Search over 10 crystals of four elements for a longitudinal speed of sound of 6.563 km/s, to within 0.100 km/s. Calculations: MACE-MPA-0 in MACE, one crystal at a time. The candidates and their mean nearest-neighbour distances, known from earlier runs:

```
candidate	structure	mean nearest-neighbour distance (Å)
Cu2AuPdSn2	I4mm	2.69
Ba2ZrHfO6	P4/mmm	2.28
Cu2HgGeS4	P1	2.30
La2AlGaO6	C2/m	2.03
BaSrNb2O6	P4/mmm	2.22
Ba2TlRuO6	Fm-3m	2.22
Fe2CoNiB4	Pm	1.95
GaIn3As2N2	P3m1	2.29
Co2Pt5RuSi8	Cm	2.36
Mn2CdFe4Sn	R-3m	2.58
```

In earlier results for crystals of four elements, a lower longitudinal speed of sound was mostly found together with a larger mean nearest-neighbour distance. This steers the choice.

The first crystal calculated is Cu2AuPdSn2, giving 3.441 km/s. Since the last result is too low, tried BaSrNb2O6 (a smaller mean nearest-neighbour distance, 2.22 Å) and got 6.553 km/s. This crystal meets the target of 6.563 km/s. Search ended after two runs.